Goal: find which of 8 sheets that contain selenium has a net spin moment per atom of 0.14 μB, within 0.02 μB. We calculate the net spin moment per atom one candidate at a time with PW91 in FLEUR. All geometries had been relaxed with PBE before this step.

Earlier calculations give the density of states near the Fermi level for all candidates, collected in this table.

```
candidate  DOS within 0.2 eV of the Fermi level (states/eV per atom)
CoNiTeSe                                                       0.941
ReW2SeS5                                                       0.476
CoCuTeSe                                                       0.857
ZrVSe4                                                         0.501
Hf2VSe6                                                        0.530
HfVSe2S2                                                       0.436
VSn2Se6                                                        0.488
VSnSe4                                                         0.499
```

For sheets that contain selenium, past results show density of states near the Fermi level and net spin moment per atom mostly rising together: a higher density of states near the Fermi level, a larger net spin moment per atom. That steers the search. We started with ReW2SeS5. Its net spin moment per atom comes out at 0.05 μB. That falls short. Trying a higher density of states near the Fermi level with Hf2VSe6 (0.530 states/eV per atom) gives 0.13 μB. This one fits 0.14 μB within the tolerance, so the search ends here after two runs.